# A screen of crystals that contain zinc by elastic constant C11

Calculations with SevenNet-0, run in SevenNet 0.13.0, are made one candidate at a time to find which of 13 crystals that contain zinc reaches an elastic constant C11 of 209.46 GPa, within 7.00 GPa. The table lists the formation energy of each candidate, taken from earlier calculations.

\begin{tabular}{lr}
\hline
candidate & formation energy (eV/atom) \\
\hline
Mg6ZnO7 (I4/mmm) & -2.53 \\
ZnCdO2 (P-4m2) & -1.23 \\
Na2Zn3Te4 (P-43m) & -0.54 \\
ScZn3InO6 (R3m) & -1.94 \\
HfZn2SiO6 (R3) & -2.36 \\
MgZnCd2S4 (R3m) & -0.86 \\
ZnIn6SiN8 (P3m1) & -0.10 \\
ZnCuSn2O6 (R3) & -1.32 \\
ZnAl3 (P6\_3/mmc) & 0.02 \\
MnZnS2 (R3m) & -0.68 \\
MnZn3 (Cu3Au type) & 0.00 \\
ZnIn2O4 (spinel) & -1.55 \\
MgZn2CdO4 (P-42m) & -1.63 \\
\hline
\end{tabular}

Among crystals that contain zinc, a higher formation energy mostly goes with a lower elastic constant C11, according to earlier results. The search uses this to choose the next candidate.

For ZnIn2O4, the first candidate, the calculated elastic constant C11 is 184.32 GPa.

This is too low, so a crystal with a lower formation energy is tried next: MgZn2CdO4, whose formation energy is −1.63 eV/atom. It gives 139.67 GPa.

The rule of thumb did not hold for MgZn2CdO4, whose result lies further from the target. The formation energy alone does not decide the outcome, and the search continues. To bring the value up, the search moves to a lower formation energy. With −2.36 eV/atom, HfZn2SiO6 is chosen, and it gives 394.15 GPa.

A linear estimate from the last two results places the target near a formation energy of −1.83 eV/atom. The closest remaining candidate is ScZn3InO6 (−1.94 eV/atom), which yields 213.59 GPa.

The result is close enough to 209.46 GPa, so this crystal is the one the search was looking for.